### Tuning the band gap of ZrO2 (P4_2/nmc) by strain along [110] under uniaxial stress

At what strain along [110] under uniaxial stress is the band gap of ZrO2 (P4_2/nmc) equal to 4.47 eV, within 0.01 eV? We answer with r2SCAN runs in VASP. Structures: relaxed with PBE before the calculations reported here. We may compute the crystal at -0.5, 0, +0.5 and +1 % and at no other setting.

We begin at +0.5 % and obtain 4.52 eV. This is too high, and one run cannot show which way to go, so a second run is made at −0.5 %. It gives 4.59 eV. Drawing a straight line through the last two points puts the target near +1.21 %. We run the nearest setting, +1 %, and get 4.47 eV. Within tolerance at +1 %, with 4.47 eV. Total: three runs.